A target elastic constant C11 among crystals of space group P-6m2

Task: pick out, from 13 crystals of space group P-6m2, one with an elastic constant C11 of 540 GPa (within 20 GPa). The elastic constant C11 comes from MACE-MPA-0 runs in MACE, one crystal per run.

The table shows the mean nearest-neighbour distance for every candidate, taken from earlier calculations.

```
candidate   mean nearest-neighbour distance (Å)
TaVBe2Ga2                                  2.36
Al2Ni7Sn2                                  2.42
Nb5CN4                                     2.23
Ni2Ir2SiGe                                 2.43
Zr4GaIn                                    2.90
TaMoC2                                     2.22
CoRe6Mo                                    2.70
Gd2Se2S                                    2.80
Li7Mg                                      3.04
InCuSn2                                    2.79
Ag2AuSn                                    2.93
Co6WMo                                     2.49
Ni2Pt2SiGe                                 2.47
```

Earlier results for crystals of space group P-6m2 show a pattern. Those with a larger mean nearest-neighbour distance mostly have a lower elastic constant C11. This guides our choice.

Our first choice is CoRe6Mo. The calculation gives 442 GPa. Too low. The next candidate should have a smaller mean nearest-neighbour distance. We take Co6WMo (2.49 Å), which gives 459 GPa. The result is below the target. We move to Al2Ni7Sn2, with a smaller mean nearest-neighbour distance of 2.42 Å. Its result is 230 GPa. This goes the wrong way. Al2Ni7Sn2 breaks the rule of thumb, which shows that the mean nearest-neighbour distance alone does not decide. The search continues. A smaller mean nearest-neighbour distance should bring the value up. So we try TaMoC2, at 2.22 Å. The result is 540 GPa. This crystal meets the target of 540 GPa. The search is complete.